A worked search: matching a target shear modulus among crystals of space group P6_3mc

Using PBE+D3(BJ) in VASP 6.6.1, we calculate the shear modulus of one candidate at a time, looking among 11 crystals of space group P6_3mc for one that gives 54.31 GPa within 1.00 GPa. From earlier calculations, we already know the mean nearest-neighbour distance of each candidate. They are listed here.

| candidate | mean nearest-neighbour distance (Å) |
|---|---|
| PtS2 | 2.3881 |
| MoTeS | 2.5154 |
| WSeS | 2.4522 |
| GaSe | 2.4600 |
| Al2SeS | 2.3816 |
| LaTeCl | 3.0014 |
| HfO2 | 2.0978 |
| NaCdP | 2.6333 |
| WTeS | 2.5227 |
| YTeCl | 2.8531 |
| HfSe2 | 2.6664 |

Earlier results for crystals of space group P6_3mc show that those with a larger mean nearest-neighbour distance mostly have a lower shear modulus. We can use this to guide our choice.

Starting with GaSe, we get a shear modulus of 19.64 GPa.

To bring the value up toward the target, we try HfO2, with a smaller mean nearest-neighbour distance of 2.0978 Å. The result is 53.67 GPa.

This is within the tolerance of the target, so this crystal is the one we were looking for.